Solution: choosing the biaxial strain in the (001) plane that gives Y4Al4SiGe3 (Amm2) its wanted mean nearest-neighbour distance

For Y4Al4SiGe3 (Amm2), find the biaxial strain in the (001) plane at which the mean nearest-neighbour distance comes to 2.7503 Å within 0.0020 Å. Each run is a calculation with LDA in CP2K. At settings other than 0, +1, +2 and +3 %, no runs are possible.

The first run, at 0 %, gives 2.7244 Å. Known from physics: stretching a crystal usually moves its atoms apart. With the current value too low, the search moves to +2 % and obtains 2.7501 Å. That result is close enough to the target of 2.7503 Å, and the search stops after two runs.